Here the share of Si replaced by Ge serves as the setting to be tuned. The goal is a mean nearest-neighbour distance of 2.1504 Å for SiS2 (P3_221), within 0.0030 Å, as calculated with PBEsol in VASP 6.6.1. Runs could be carried out at 0, 33.3, 66.7 and 100 % and at no other setting.

A first calculation is made at 0 %. It yields 2.1429 Å. The first run was made at an extreme setting. Its result was too low. This left only the settings on one side as candidates. The next choice was 66.7 %, which gave 2.1819 Å.

The target falls between the values obtained at 0 % and 66.7 %. A run at 33.3 %, which lies in between, gives 2.1510 Å. The target was 2.1504 Å, and this result lies within the tolerance. The search therefore ends. The setting for exactly 2.1504 Å, interpolated between the runs, is about 30.8 %.